Goal: a density of 5.473 g/cm³ for Mn2SeO (P-4m2), within 0.006 g/cm³, by tuning the biaxial strain in the (001) plane. Calculations: PBEsol in VASP. For this, I am restricted to runs at -2, -1, 0, +1 and +2 %.

I started at 0 % and got 5.428 g/cm³. Result is too low. From physics, stretching a crystal usually lowers its density. Next I ran -1 %, and it gave 5.457 g/cm³. By a straight line through the last two results, the target lies at about -1.6 %. I ran the nearest setting, -2 %, and got 5.487 g/cm³. Neither -2 % nor -1 % gets within tolerance of the target, although 5.473 g/cm³ lies between their results and they are adjacent settings. I note -2 % as the closest, with 5.487 g/cm³. A straight line through both results crosses 5.473 g/cm³ at about -1.5 %.

Below is each run I described above, listed in the order of running.

| strain (%) | density (g/cm³) |
|---|---|
| 0 | 5.428 |
| -1 | 5.457 |
| -2 | 5.487 |